Picking a crystal with a set shear modulus from crystals that contain lanthanum

Among 12 crystals that contain lanthanum, which one reaches a shear modulus of 31.1 GPa, within 3.0 GPa? Candidates are calculated one by one with MACE-MPA-0 in MACE 0.3.16. Here is the formation energy for each candidate, taken from earlier calculations:

```
candidate	structure	formation energy (eV/atom)
LaScIn2O6	P-6m2	-2.4399
LaNi4Au	P-6m2	-0.2944
LaNi2Pd3	Cmmm	-0.4738
LaYSc2O6	Fm-3m	-3.3515
LaMnCu	Imma	0.0465
La2ScInO6	R3	-3.1569
La3ScN	Pm-3m	-0.5132
La3Lu	Imm2	0.0342
Li2LaIn	Heusler	-0.3323
LaYSb2	R-3m	-1.2227
La3Y3TaNbSe14	P1	-1.4734
LaNd3Zr4O14	R-3m	-3.5898
```

The choice is guided by a trend seen in earlier results for crystals that contain lanthanum: a higher formation energy mostly goes with a lower shear modulus. I began with La3Lu and got a shear modulus of 12.4 GPa. With the last result too low, LaYSb2 follows (formation energy -1.2227 eV/atom, which is lower), and it gives 32.4 GPa. It falls within the tolerance, so the crystal has been found.